Our goal here is a uniaxial stress of -2.1 GPa for TiW (CsCl type), within 0.3 GPa. We vary the strain along [111] under uniaxial stress and calculate each setting with SevenNet-0 in SevenNet 0.13.0. Here the calculations cover -2.4, -1.2, +1.2 and +2.4 % and no other settings.

Our first try is at -1.2 %, and it comes out at -1.5 GPa.

Right now we are too high. Here the physics helps: more stretching needs more tensile stress. That points us to -2.4 %, which gives -3.0 GPa. We end up stuck between -2.4 % and -1.2 %. They are neighbours, and -2.1 GPa lies between their results, yet neither is within the tolerance. -1.2 % comes closest with -1.5 GPa. A straight line between the two puts the target at roughly -1.7 %.